To identify which of 11 crystals of space group P3m1 that contain nitrogen has a mean nearest-neighbour distance of 2.10 Å, within 0.02 Å, candidates are calculated singly with SevenNet-l3i5 in SevenNet. The mean atomic mass of each candidate is already known and is listed below.

```
candidate   mean atomic mass (u)
Nb5MoC3N3                     53
ScAl3B2N6                     19
AlGa4InN6                     42
NbMoN                         68
AlGa2N3                       35
GaAs3N4                       44
HfTi2CN2                      52
VW3CN3                        82
GaB2AsN2                      32
HfSi2CN2                      46
TaCr2MoCN3                    54
```

Among crystals of space group P3m1 that contain nitrogen, those with a higher mean atomic mass have mostly had a larger mean nearest-neighbour distance in earlier results, and the search uses this as a guide. Candidate 1 is ScAl3B2N6, and the result is 1.75 Å. Since the value falls short of the target, a crystal with a higher mean atomic mass is chosen next. This is TaCr2MoCN3, at 54 u, which gives 2.11 Å. The search ends here, since this crystal meets the target within the tolerance.